This section searches for the pressure at which Cs2SiF6 (Fm-3m) has a minimum optical phonon frequency of 96.3 cm⁻¹, within 3.0 cm⁻¹. The runs use PBEsol in GPAW. Results are available for 0, 2.5, 5 and 10 GPa, and nowhere in between.

At 5 GPa, the starting run gives 88.2 cm⁻¹.

The value is below the target. With only one run, the direction is not yet known, so 0 GPa is tried next and gives 62.7 cm⁻¹.

That step moved away from the target. Going to the other side, the run at 10 GPa gives 103.0 cm⁻¹.

Although the target of 96.3 cm⁻¹ lies between the results for 5 GPa and 10 GPa, no available setting reaches it within the tolerance. These two settings are neighbours. The closest result belongs to 10 GPa, at 103.0 cm⁻¹, and interpolating linearly gives about 7.7 GPa for the target.